For Fe3CoB4 (Pm), we want to find the strain along [010] under uniaxial stress at which the volume per atom comes to 7.857 Å³, within 0.007 Å³. We answer this with calculations using PET-OMat-S in UPET 0.3.1. The settings available to us are limited to -3, -1.5, 0, +1.5 and +3 %, so the search has to stay within these values.

The search starts at 0 %, where the result is 7.910 Å³. Let us use what we know from physics. The current value is too high, and stretching a crystal usually gives it more volume. That points us toward −3 %, and the calculation gives 7.837 Å³. The last two runs define a straight line, and that line reaches the target near −2.2 %. The closest setting on offer is −1.5 %. It gives 7.873 Å³. The search ends without a matching setting. The target of 7.857 Å³ lies between the results for −3 % and −1.5 %, which are neighbouring settings, but neither result is within the tolerance. The closer of the two is −1.5 %, with 7.873 Å³. A straight line between the two results would reach the target at about −2.2 %.